Which of 12 crystals of space group P4/mmm that contain sulfur reaches a density of states near the Fermi level of 0.42 states/eV per atom, within 0.02 states/eV per atom? To answer this, I computed the density of states near the Fermi level of one candidate at a time with PBE in GPAW 26.7.0. The following table gives the previously calculated mean nearest-neighbour distance for each candidate.

| candidate | mean nearest-neighbour distance (Å) |
|---|---|
| ScMn2CuS4 | 2.35 |
| CdPbTeS | 2.93 |
| Li2Mg3As2S | 2.62 |
| ZnPbSeS | 2.84 |
| YPbPS | 2.90 |
| LaFeSO2 | 2.22 |
| GaTlSeS | 2.81 |
| HfTi2PbS6 | 2.54 |
| Hf2SN | 2.44 |
| Zn4Bi2S | 2.78 |
| CdPtS2 | 2.62 |
| Sn2SN | 2.70 |

Among crystals of space group P4/mmm that contain sulfur, a larger mean nearest-neighbour distance has in earlier calculations mostly gone together with a lower density of states near the Fermi level, and I relied on this to choose the next candidate.

The search opened with HfTi2PbS6, which yielded 0.58 states/eV per atom. That is too high. Moving to a larger mean nearest-neighbour distance, I calculated Sn2SN, whose mean nearest-neighbour distance is 2.70 Å, and found 0.63 states/eV per atom. The calculation for Sn2SN departs from the rule of thumb, moving away from the target. Other factors besides the mean nearest-neighbour distance evidently play a role. I proceeded with the search. Since the result is above the target, the next candidate was CdPbTeS, with a larger mean nearest-neighbour distance of 2.93 Å. This gave 0.15 states/eV per atom. Drawing a straight line through the two most recent points, I expect the target at a mean nearest-neighbour distance of roughly 2.80 Å. I therefore calculated GaTlSeS, whose mean nearest-neighbour distance of 2.81 Å is the closest left, and obtained 0.43 states/eV per atom. The crystal thus meets the criterion, and the search was complete after four runs.